# Screening crystals that contain molybdenum for a given minimum direct gap

The task is to find, among 15 crystals that contain molybdenum, one whose minimum direct gap is 1.86 eV to within 0.07 eV. Each candidate is calculated in turn with r2SCAN in the unnamed code. The crystal structures were relaxed beforehand with a different method, rVV10. The mean atomic mass of all candidates is known beforehand and is given in the table.

| candidate | structure | mean atomic mass (u) |
|---|---|---|
| WMoO6 | P2_1/m | 46.97 |
| Mo4Te3Se4S | Pm | 92.88 |
| Mo2SeS3 | P3m1 | 61.18 |
| WMoTe3S | C2/m | 115.77 |
| MoSnS4 | P-6m2 | 57.15 |
| WMo3Te8 | Imm2 | 124.37 |
| CrMoO6 | P2_1/m | 30.49 |
| WMo3Te8 | P-6m2 | 124.37 |
| MoO3 | Pnma | 35.99 |
| WMo3Te8 | Pmm2 | 124.37 |
| WMo3Te3Se5 | P3m1 | 104.11 |
| CrMoO6 | Pm | 30.49 |
| WMoTe4 | Pmma | 131.70 |
| WMoSe3S | P3m1 | 91.46 |
| WMo3Te6Se2 | P3m1 | 116.27 |

Earlier results for crystals that contain molybdenum suggest a trend: a higher mean atomic mass usually comes with a smaller minimum direct gap. The choice of candidates follows this trend. The first candidate is WMoTe3S, and its minimum direct gap comes out as 1.06 eV. To bring the result up, we pick a crystal with a lower mean atomic mass, namely Mo2SeS3 at 61.18 u. The calculation gives 1.22 eV. We fell short, so next comes CrMoO6 (P2_1/m), whose mean atomic mass of 30.49 u is lower. Its result is 1.90 eV. So this crystal fits the target within the tolerance, and we stop here.